## Finding the right biaxial strain in the (001) plane for a chosen minimum direct gap in CuAgS (Cmcm)

We want the biaxial strain in the (001) plane at which CuAgS (Cmcm) has a minimum direct gap of 0.393 eV, to within 0.006 eV, and we find it with r2SCAN calculations in VASP 6.6.1. Only -3, -2, -1 and 0 % are available as settings for the runs.

At 0 %, the first calculation comes out at 0.466 eV.
The opening run sat at one end of the range of settings, and its value was too high. With only one direction left to explore, we move to -2 %, which produces 0.397 eV.
With this result inside the tolerance, the search is complete after two runs.